At which strain along [001] under uniaxial stress does the transverse strain of IrWO6 (P4/mmm) reach -0.188 %, within 0.020 %? Calculations with r2SCAN in VASP should answer this. The choice is limited to -2.4, -1.2, +1.2 and +2.4 %. Settings in between can't be run.

At -2.4 %, the result is 0.213 %. We are too high at the moment. Since a crystal that is stretched in one direction usually shrinks across it, +1.2 % is the sensible next step. It comes out at -0.096 %.

The last two runs, joined by a straight line, point to about +2.3 %. So the next run is at +2.4 %, the nearest setting available, and it gives -0.190 %. Good enough. The search is finished.